For BaTiO3 (cubic perovskite), the shear strain between [001] and [110] is sought at which the band gap equals 2.858 eV to within 0.009 eV. Each run uses G0W0@PBE in VASP. The crystal structures were relaxed beforehand with r2SCAN. The available settings are limited to 0, +1.8, +3.6 and +5.4 %.

A first calculation at 0 % gives 3.050 eV. With the extreme setting already giving too high a value, only settings in one direction are left to test. Next is +3.6 %, with a result of 2.933 eV. From a linear estimate through the last two points, the target lies at about +5.9 %. The run at the nearest available setting, +5.4 %, gives 2.864 eV. With this result inside the tolerance, the search is complete after three runs.